Strain along [1-100] under uniaxial stress required for a target mean nearest-neighbour distance in GdCuSn (P6_3mc)

Calculations with MACE-MPA-0 in MACE were used to find the strain along [1-100] under uniaxial stress at which the mean nearest-neighbour distance of GdCuSn (P6_3mc) came to 2.793 Å, to within 0.004 Å. Runs were available for -1, 0, +1 and +2 %, and only for these.

The run at 0 % came first and yielded 2.804 Å. -1 % was run next and gave 2.784 Å. It lay on the side indicated by physics, since stretching a crystal usually moves its atoms apart and the value so far had been too high. Between the neighbouring settings -1 % and 0 %, the results bracketed the target of 2.793 Å, yet neither lay within the tolerance. The nearer of the two was -1 %, at 2.784 Å. Interpolating in a straight line gave about -0.5 % for the target.